### Which pressure gives TiN (rock salt) the density I want

This page records a search for the pressure that brings the density of TiN (rock salt) to 5.474 g/cm³ (tolerance 0.005 g/cm³), using MEAM in LAMMPS 22 Jul 2025. I have 0, 1.5, 3, 4.5 and 6 GPa to choose from when setting up runs, and nothing in between.

I began with 0 GPa and got 5.384 g/cm³. The result so far is too low. Since pressure raises the density, I moved to 3 GPa, which gives 5.434 g/cm³. The linear estimate from the last two points is about 5.4 GPa. I ran the closest available setting, 6 GPa, and got 5.482 g/cm³. The target lies between the results at 3 GPa and 6 GPa, so I tried 4.5 GPa, in between. It gives 5.458 g/cm³. I stopped here without a setting that works. The neighbours 4.5 GPa and 6 GPa give results on either side of 5.474 g/cm³, and neither falls within the tolerance. 6 GPa comes closest with 5.482 g/cm³. Interpolating linearly between them gives about 5.5 GPa.